How to screen crystals that contain barium for a target formation energy

Using MACE-MPA-0 in MACE, we will calculate the formation energy of 12 crystals that contain barium one by one until we find one at -0.73 eV/atom, allowing a deviation of 0.10 eV/atom.

Before we start, let's look at the volume per atom of each candidate, as found in earlier calculations.

```
candidate                  volume per atom (Å³)
Ba2AlOsSe6 (Fm-3m)                         25.9
Ba3HfTi2O9 (Cm)                            13.9
BaSrHfTiO6 (P4/nmm)                        13.7
BaTi2PbS6 (P4/mmm)                         22.0
BaSnTeO2 (P4/mmm)                          23.7
Ba2Sr2HfTi2NbO12 (P-4m2)                   13.6
Ba2RuBO6 (Fm-3m)                           11.9
BaSrZr2O6 (R3m)                            15.1
Ba2Sc2CuO6 (I4/mmm)                        15.3
BaPbO3 (cubic perovskite)                  16.5
Ba2LaNbO6 (P4/mmm)                         17.2
BaCd3Se4 (Pm-3m)                           27.8
```

What do earlier results for crystals that contain barium tell us? Mostly, a larger volume per atom goes together with a higher formation energy, and we will let this guide the choice. The first candidate is BaSnTeO2, and its formation energy comes out as -1.19 eV/atom. This is too low, so a crystal with a larger volume per atom is taken next: Ba2AlOsSe6, with 25.9 Å³. It gives -0.82 eV/atom. This crystal matches the target, which ends the search after two runs.